The question here is at which biaxial strain in the (001) plane the density of MnCdPI (Cm) reaches 5.53 g/cm³, within 0.02 g/cm³. Calculations with PBEsol in GPAW are used to answer it. Within this work, runs are possible at -2, -1, 0, +1 and +2 % and at no other settings.

The first run, at 0 %, gives 5.70 g/cm³. It is known that stretching a crystal usually lowers its density. With the present value too high, the next run therefore uses +1 %, which yields 5.62 g/cm³. Linear estimation from the last two runs gives about +2.1 %. Of the available settings, +2 % lies nearest, and it yields 5.53 g/cm³. This is within the tolerance, so the search ends here.

In the table below, the runs described above appear in the order in which they were carried out.

```
strain (%)  density (g/cm³)
0                      5.70
1                      5.62
2                      5.53
```